At which biaxial strain in the (001) plane does HfTiO4 (I4_1md) have a density of 7.038 g/cm³, within 0.010 g/cm³? This is determined with LDA calculations in SIESTA. Permitted settings for the runs are 0, +0.75, +1.5 and +2.25 %. Intermediate values are not available.

A first calculation at +1.5 % yields 7.105 g/cm³. Stretching a crystal usually lowers its density. As the value is too high, +2.25 % is the next setting to try. It gives 7.032 g/cm³. With this result inside the tolerance, the search ends. It took two runs.